**Finding the biaxial strain in the (001) plane that gives La3YO6 (Cm) a chosen density**

Our task is to find the biaxial strain in the (001) plane for which the density of La3YO6 (Cm) comes to 6.640 g/cm³, allowing a deviation of 0.020 g/cm³. The calculations are done with PBEsol in VASP. Runs were not possible at arbitrary settings. We could use -2, -1, 0, +1 and +2 % and no others.

At 0 %, the starting point, the calculation yields 6.539 g/cm³. The result so far is too low. Since stretching a crystal usually lowers its density, the next setting should lie on the side that corrects this, so we ran -1 %, which gave 6.635 g/cm³. The value is within the tolerance, which completes the search after two runs.